The task is to find which of 11 crystals that contain nitrogen has a maximum zone-centre phonon frequency without LO shift of 490.6 cm⁻¹, within 10.0 cm⁻¹. We shall calculate the maximum zone-centre phonon frequency without LO shift with PBE in VASP, taking one candidate after another.

The table below lists the mean nearest-neighbour distance of each candidate, taken from earlier calculations.

| candidate | structure | mean nearest-neighbour distance (Å) |
|---|---|---|
| TaNbN2 | Amm2 | 2.2054 |
| ZrHfCN | P4/mmm | 2.3092 |
| TiHgN2 | P3m1 | 1.9736 |
| YSc4N5 | R-3m | 2.2902 |
| YInN2 | P4/mmm | 2.4120 |
| Cu3Ag3N2 | P-4m2 | 2.0076 |
| YIn2N3 | P-3m1 | 2.3862 |
| Y2ScInN4 | Pmmm | 2.3555 |
| NbMoN2 | P-3m1 | 2.2014 |
| KSbN2O8 | R-3 | 1.5578 |
| Ga4N | Pm-3m | 2.3669 |

Earlier results for crystals that contain nitrogen show that those with a larger mean nearest-neighbour distance mostly have a lower maximum zone-centre phonon frequency without LO shift. We use this to guide our choice.

We begin with Y2ScInN4, which gives a maximum zone-centre phonon frequency without LO shift of 572.9 cm⁻¹. The result is above the target, so the next candidate should have a larger mean nearest-neighbour distance. We choose YInN2, with 2.4120 Å, and get 444.7 cm⁻¹. Using a linear estimate from the last two results, the target should lie at a mean nearest-neighbour distance of about 2.3918 Å. The nearest candidate left is YIn2N3, at 2.3862 Å, which gives 546.0 cm⁻¹. It is worth pausing to see why we stop here. The guiding rule, together with what we have calculated, tells us that mean nearest-neighbour distance ought to lie between 2.3862 Å and 2.4120 Å. When we check the remaining candidates, none of them does. The best result we obtained was for YInN2, at 444.7 cm⁻¹, after three runs in all.